## Transverse strain of Si2N2O (Cmc2_1) as a function of strain along [001] under uniaxial stress

The question is which strain along [001] under uniaxial stress gives Si2N2O (Cmc2_1) a transverse strain of 0.12 %, allowing 0.01 %. It is settled by PBE calculations in VASP. Runs exist for -1, -0.5, +0.5 and +1 % only.

The search begins at -0.5 %, with a result of 0.06 %.

So far the result is too low, and a crystal that is stretched in one direction usually shrinks across it. The search therefore moves to -1 %, which gives 0.12 %.

With that, the result lies within the tolerance, and the search stops after two runs.